We determine the biaxial strain in the (001) plane at which the mean nearest-neighbour distance of Pt6Si2Ge (Fmmm) reaches 2.473 Å within 0.002 Å, using r2SCAN calculations in VASP. The accessible settings are limited to -0.8, 0, +0.8 and +1.6 %.

A first calculation at 0 % returns 2.484 Å. At this stage the result is too high. It is known that stretching a crystal usually moves its atoms apart. The search therefore moves to -0.8 %, which yields 2.474 Å. The result agrees with the target of 2.473 Å within the tolerance, and the search is complete.